Matching a formation energy specification within crystals that contain hafnium

To find which of 11 crystals that contain hafnium reaches a formation energy of −0.802 eV/atom (within 0.100 eV/atom), candidates were run one by one with PBE in VASP. From earlier calculations, the mean nearest-neighbour distance of each candidate is:

```
candidate            mean nearest-neighbour distance (Å)
HfNbGe2 (R-3m)                                      2.66
ZrHfMn2Si2 (P-62m)                                  2.54
HfGeSn2P4 (Cm)                                      2.43
Hf4TaC5 (R-3m)                                      2.29
ZrHfTiNbO8 (I-4)                                    1.96
Zr2Hf3TiN6 (Cm)                                     2.22
Y2HfO5 (Cmcm)                                       2.12
HfTa2C3 (C2/m)                                      2.25
Hf4Ni4Si3Ge (P-43m)                                 2.50
Hf2Ti2CN3 (R-3m)                                    2.20
Hf3Sb (P6_3/mmc)                                    3.08
```

Within crystals that contain hafnium, the mean nearest-neighbour distance and the formation energy have tended to rise together: those with a larger mean nearest-neighbour distance mostly have a higher formation energy. This informs the choice.

First up is ZrHfTiNbO8, at −3.087 eV/atom. The value is below target. A larger mean nearest-neighbour distance should help, so ZrHfMn2Si2 (mean nearest-neighbour distance 2.54 Å) was run next and gives −0.685 eV/atom. From the last two results, a linear estimate calls for a mean nearest-neighbour distance of roughly 2.51 Å. Next is Hf4Ni4Si3Ge, with 2.50 Å, returning −0.785 eV/atom. Since this crystal fits, the search stops after three runs.